Which of 13 crystals of three elements has an effective electron mass of 1.60 mₑ, within 0.02 mₑ? The effective electron mass is calculated with PBE in FLEUR, one candidate at a time. The structures used here come from an earlier relaxation with PBEsol. Previous calculations supply the minimum direct gap for all candidates. They are collected in the following table.

| candidate | minimum direct gap (eV) |
|---|---|
| Sc5In2N7 (C2/m) | 1.307 |
| Ag6ICl5 (Cmmm) | 2.394 |
| LuYO3 (P3m1) | 4.428 |
| ScAlO3 (R3m) | 4.495 |
| Ag3Br2Cl (P-6m2) | 0.835 |
| CaZnO2 (R-3m) | 3.188 |
| ZnSiN2 (R-3m) | 2.867 |
| MgZnO2 (P4/mmm) | 2.929 |
| LuAgS2 (I4_1/amd) | 2.535 |
| MgPbSe2 (R-3m) | 0.921 |
| MgZnSe2 (P3m1) | 1.694 |
| ZrSnO3 (P4mm) | 2.109 |
| LiZnP (half-Heusler) | 1.730 |

For crystals of three elements, earlier results link minimum direct gap and effective electron mass: where the minimum direct gap is larger, the effective electron mass is mostly larger. This trend guides the choice.

First comes CaZnO2, whose effective electron mass is 0.32 mₑ. Below the target: the next choice is ScAlO3, with a larger minimum direct gap of 4.495 eV, giving 1.61 mₑ. This crystal is the one sought, and the search ends.